## Matching a required band gap within crystals of four elements

Which of 10 crystals of four elements has a band gap of 6.0 eV, within 0.2 eV? We calculate the band gap one candidate at a time with GLLB-SC in GPAW 26.7.0. All structures had been relaxed with PBE prior to these calculations.

The table lists each candidate with its known mean atomic mass.

\begin{tabular}{lrr}
\hline
candidate & structure & mean atomic mass (u) \\
\hline
ZnPbTeSe & R3m & 119.8 \\
AlGa6InP8 & Pm & 50.5 \\
Ba2ZrSnO6 & Fm-3m & 58.1 \\
Si2SnCO8 & C2 & 26.2 \\
Cd2PbSe2S & Imm2 & 103.7 \\
KAgIBr & R3m & 88.4 \\
AlGaAu2S4 & I-4 & 77.4 \\
BaSrTi2O6 & Amm2 & 41.7 \\
Cd5Te2Se2S & Cm & 100.7 \\
NaScHf2O6 & I-42m & 52.1 \\
\hline
\end{tabular}

The choice of the next candidate follows a trend seen in earlier results for crystals of four elements: a higher mean atomic mass mostly accompanies a smaller band gap.

Starting with KAgIBr, we obtain a band gap of 4.0 eV. Too low: the next candidate needs a lower mean atomic mass. NaScHf2O6, at 52.1 u, yields 6.0 eV. This crystal meets the target of 6.0 eV within the tolerance, so the search stops here.